## Finding a crystal with a given band gap among crystals that contain oxygen

Which of 15 crystals that contain oxygen has a band gap of 4.2 eV, within 0.1 eV? We calculate the band gap for one candidate at a time, with RPBE in SIESTA.

For each candidate, earlier calculations provide the formation energy. We list these values below.

```
candidate  structure  formation energy (eV/atom)
TaNbTl6O8       Amm2                       -1.62
Na2TaNbO6         R3                       -2.52
CuO         P4_2/mmc                       -0.46
Ba2ZrHfO6       I4/m                       -3.29
Ba2HfTiO6      Fm-3m                       -3.18
HfPbSO2       P4/mmm                       -1.95
TiWO5             Pm                       -2.41
ZrSiO4        Pmc2_1                       -2.68
Ba2NbAlO6      Fm-3m                       -2.87
ZrHfO4        I4_1/a                       -3.31
LaSc3O6           R3                       -3.37
Al2O3           R-3c                       -2.82
MgZnO2        Pmc2_1                       -1.98
TaNbAg2O6         R3                       -1.87
WSnO5         Pmn2_1                       -1.59
```

The choice follows a trend from earlier results for crystals that contain oxygen: a higher formation energy mostly comes with a smaller band gap.

First we calculate ZrSiO4. We get 3.0 eV. We need a higher value, so we move to a lower formation energy. LaSc3O6 has -3.37 eV/atom and gives 4.2 eV. That matches the target of 4.2 eV, and we stop here after two runs.